Screening crystals that contain zirconium for a target Fermi velocity

To find which of 11 crystals that contain zirconium reaches a Fermi velocity of 3.37 ×10⁵ m/s, to within 0.10 ×10⁵ m/s, the candidates go through WC calculations in GPAW one at a time. From earlier calculations, the volume per atom of each candidate is already known:

```
candidate           volume per atom (Å³)
ZrHfN2 (P4/mmm)                     11.6
Zr2NiAg (P4/mmm)                    17.5
ZrSe2 (fluorite)                    23.0
ZrMoC2 (P4/mmm)                     11.3
ZrS2 (fluorite)                     19.8
Zr2TiAl (P4/mmm)                    19.3
Zr2TiIn (P4/mmm)                    20.6
ZrCu2Hg (Heusler)                   15.8
ZrRh (CsCl type)                    17.4
ZrHg3 (Cu3Au type)                  21.0
ZrTaC (P3m1)                        15.0
```

Within crystals that contain zirconium, earlier results link a larger volume per atom to a lower Fermi velocity in most cases. That link steers the choice.

First up is Zr2NiAg, which gives 3.83 ×10⁵ m/s.

The result is too high. Aiming lower, we pick a candidate with a larger volume per atom, namely Zr2TiAl with 19.3 Å³, and obtain 3.34 ×10⁵ m/s.

That matches the target of 3.37 ×10⁵ m/s within the tolerance, so the search ends with this crystal.